**Finding the pressure at which CS2 (Pnma) reaches a given minimum direct gap**

The task is to determine at which pressure the minimum direct gap of CS2 (Pnma) comes to 3.88 eV within 0.03 eV. Each run is an HSE06+D3 calculation in VASP. We are restricted to the settings 0, 0.5, 1, 1.5 and 2 GPa, and no other runs can be performed.

A first calculation at 0 GPa yields 4.33 eV. The first run sat at the very edge of the available settings, and its value came out too high. That leaves only one direction in which to move, so the next run uses 0.5 GPa. The result is 4.16 eV.

A linear estimate from the last two points puts the target at roughly 1.32 GPa, so the next run is at 1.5 GPa, the nearest setting we can use. It yields 3.87 eV. This falls within the tolerance, and with it the search ends after three runs in all.

For reference, every run from this exercise is collected in the following table in the order it was carried out.

```
pressure (GPa)  minimum direct gap (eV)
0                                  4.33
0.5                                4.16
1.5                                3.87
```